Searching crystals that contain hafnium for a target minimum direct gap

Target: a minimum direct gap of 3.64 eV, tolerance 0.20 eV, among 12 crystals that contain hafnium. The calculations use HSE06@PBE in GPAW and treat one candidate at a time. Structure relaxation precedes these calculations and uses PBE. For every candidate, the mean atomic mass is known in advance:

```
candidate   structure  mean atomic mass (u)
Zr2HfGeO8          P1                 46.80
HfCd2SnO6          R3                 61.80
HfSi3O8            C2                 32.56
CsHf2AlS5O       Amm2                 69.32
BaSrHf2O6       Fm-3m                 67.79
HfSi2O6            C2                 36.74
HfCd2SiN4          Pc                 60.93
Hf2SiN4            Cc                 63.01
Hf3SnO8         P-43m                 65.18
ZrHfO4           Pban                 55.62
HfSiGeN4           Pm                 47.89
MgHfN2          I-42d                 57.70
```

Earlier results for crystals that contain hafnium show a trend: as the mean atomic mass grows, the minimum direct gap mostly falls. This trend steers the choice of the next candidate. The candidate HfCd2SnO6 goes first and gives 3.20 eV. That is too low, so the next candidate has a lower mean atomic mass: MgHfN2, at 57.70 u. It gives 3.84 eV. This crystal is the one the search looks for, and the search ends after two runs.